**Matching a set maximum zone-centre phonon frequency without LO shift within crystals of three elements**

For 14 crystals of three elements, the question is which one has a maximum zone-centre phonon frequency without LO shift of 164 cm⁻¹, give or take 30 cm⁻¹. The maximum zone-centre phonon frequency without LO shift of each candidate is calculated in turn with SevenNet-l3i5 in SevenNet. For each candidate, the table gives the mean atomic mass, which is known beforehand.

| candidate | mean atomic mass (u) |
|---|---|
| BaTiO3 (P4mm) | 46.64 |
| MgSb2O6 (C2/m) | 40.42 |
| VGaGe (Fdd2) | 64.43 |
| LaHo3N4 (Pm-3m) | 86.22 |
| Fe3OsB8 (Amm2) | 37.02 |
| VGaC2 (P3m1) | 36.17 |
| Au4Si3Ge3 (P-6m2) | 109.00 |
| AgPO3 (R-3c) | 37.37 |
| ZrSiC2 (P3m1) | 35.83 |
| ZrNbN2 (P-6m2) | 53.04 |
| Co2WSi (Heusler) | 82.45 |
| IrWO5 (Amm2) | 65.15 |
| ScGaN2 (P-4m2) | 35.67 |
| VMoC (P3m1) | 52.97 |

Among crystals of three elements, a higher mean atomic mass has mostly gone with a lower maximum zone-centre phonon frequency without LO shift in earlier results, and the search uses this as a guide.

Starting with AgPO3, the calculation gives 519 cm⁻¹. With the result too high, VGaGe follows, having a higher mean atomic mass of 64.43 u. It gives 302 cm⁻¹. Following a straight line through the previous two results, a mean atomic mass of about 81.64 u should hit the target. The candidate nearest to that is Co2WSi (82.45 u), giving 175 cm⁻¹. The search ends here, since this crystal meets the target of 164 cm⁻¹.